**Search for the biaxial strain in the (001) plane that gives W3MoO12 (P4mm) a target mean nearest-neighbour distance**

The question is at which biaxial strain in the (001) plane the mean nearest-neighbour distance of W3MoO12 (P4mm) reaches 1.838 Å, within 0.002 Å. Calculations with PBEsol in VASP answer it. Calculations can be performed at -2, -1, 0, +1 and +2 % and at no other setting.

A first run at 0 % gives 1.826 Å. Status: the value is too low. Known relation: stretching a crystal usually moves its atoms apart. Next setting: +2 %. Result: 1.849 Å. A linear estimate from the last two runs gives about +1.0 %. The closest setting available is +1 %. The run there gives 1.837 Å. This lies within the tolerance. The search ends after three runs.

The table that follows records each run of the procedure above in its order of execution.

| strain (%) | mean nearest-neighbour distance (Å) |
|---|---|
| 0 | 1.826 |
| 2 | 1.849 |
| 1 | 1.837 |